### Electron affinity across films with (110) faces that contain chlorine: search for a target value

This search goes through 11 films with (110) faces that contain chlorine, calculating the electron affinity of each in turn with PBEsol in VASP, until one reaches 2.1 eV within 0.1 eV.

From earlier calculations, each candidate has a known mean nearest-neighbour distance:

```
candidate	crystal structure	film	mean nearest-neighbour distance (Å)
LiAgCl2(110)	–	7 Å, Ag at the surface	2.53
Cu2Ag3Cl5(110)	–	10 Å, Cu at the surface	2.45
CsKCl2(110)	–	9 Å, Cs at the surface	3.10
CsCl(110)	CsCl type	11.5 Å	3.48
Cs2SnCl6(110)	Fm-3m	11.0 Å	2.69
LiCuCl2(110)	–	7 Å, Cu at the surface	2.30
Cs2TiBr2Cl4(110)	Imm2	12.0 Å	2.65
RbCl(110)	CsCl type	13.7 Å	3.34
KNaCl2(110)	–	9 Å, Na at the surface	2.84
CaBrCl(110)	P2/m	10.6 Å	2.72
LiCl(110)	rock salt	14.3 Å	2.44
```

Among films with (110) faces that contain chlorine, earlier results show that a larger mean nearest-neighbour distance mostly goes with a smaller electron affinity, and the choice follows this. A first calculation, for CaBrCl(110), returns 2.3 eV. With the value too high, KNaCl2(110) is tried next for its larger mean nearest-neighbour distance of 2.84 Å. Result: 2.2 eV. With a result matching 2.1 eV, this crystal is the one looked for. It took two runs.